Among 13 crystals that contain silicon, which one has a density close to 4.358 g/cm³? We accept anything within 0.300 g/cm³. Each run is an r2SCAN calculation in the unnamed plane-wave code. Each candidate comes with a known mean atomic mass. The table shows these values.

| candidate | structure | mean atomic mass (u) |
|---|---|---|
| CaSi2 | I4_1/amd | 32 |
| Pt4Si3Ge | R3m | 117 |
| Pt2Si3 | P-3m1 | 95 |
| Ni7IrSi6Ge2 | Pm | 57 |
| Hf3Si2 | P4/mbm | 118 |
| Li2SiPb | P6_3/mmc | 62 |
| SiPbAs2 | I-42d | 96 |
| AlSiP3 | Pnma | 30 |
| Si6Ge2Sn3C | P3 | 57 |
| HfSiO4 | I4_1/amd | 45 |
| HfSi2N4 | Cc | 42 |
| CoPtSi2 | Pmc2_1 | 78 |
| SrAl2GaSi | P-3m1 | 48 |

For crystals that contain silicon, a higher mean atomic mass mostly goes with a higher density. That is what earlier results show. So it guides which candidate we pick.

We start with Pt4Si3Ge. The result is 12.795 g/cm³.

The result is too high, so the next mean atomic mass should be lower. CaSi2 has 32 u. It gives 2.605 g/cm³.

Fit a line through the two latest results. It suggests a mean atomic mass of roughly 47 u. Among the rest, SrAl2GaSi is closest with 48 u. That gives 3.422 g/cm³.

A linear estimate from the last two points says the mean atomic mass should be about 66 u. The closest remaining candidate is Li2SiPb, with 62 u. Its result is 4.635 g/cm³.

This meets 4.358 g/cm³ within the tolerance. So the search has found its crystal.